Aim of this series: the biaxial strain in the (0001) plane giving TaNb3V2N6 (P3m1) a volume per atom of 10.369 Å³ within 0.020 Å³, found from runs with PBE in VASP 6.6.1. Settings available for the runs: -0.75, 0, +0.75 and +1.5 %. Nothing in between could be run.

The first run, at +1.5 %, gave 10.488 Å³. So far the result was too high. It is known that stretching a crystal usually gives it more volume. On that basis 0 % was chosen next. It gave 10.230 Å³.

The last two results, joined by a straight line, put the target near +0.81 %. The next run was at +0.75 %, the closest available, and gave 10.358 Å³. That met the target within the tolerance. The search was closed after three runs.